# Matching a required mean nearest-neighbour distance of BaAgSeF (P4/nmm) through the strain along [100] under uniaxial stress

Using PBEsol in the unnamed code, we searched for the strain along [100] under uniaxial stress at which the mean nearest-neighbour distance of BaAgSeF (P4/nmm) came to 2.668 Å, within 0.001 Å. The only settings at which runs could be carried out were 0, +1, +2 and +3 %.

The first run, at 0 %, gave 2.675 Å.

The value from the first run was too high, and that run had been made at one end of the range of settings. This left only settings on one side, and of these +2 % was run next, giving 2.668 Å.

At +2 % the value was 2.668 Å, which met the target. The search took two runs.